Which thickness of a film with (111) faces gives Rb2TiCl6 (Fm-3m) a minimum direct gap of 2.23 eV? We accept results within 0.01 eV. The calculations use VASP with PBEsol. We can only run the calculation at 5.7, 11.4, 17.1 and 22.8 Å. No other settings are available.

The first setting is 22.8 Å. It gives 2.17 eV. The first run already sat at an end of the range and came out too low. So the search can only move in one direction. We try 17.1 Å next. It gives 2.19 eV. The last step went the right way, but not far enough. So we go on to 11.4 Å. It gives 2.23 eV. It is within the tolerance. So three runs were enough to reach the target.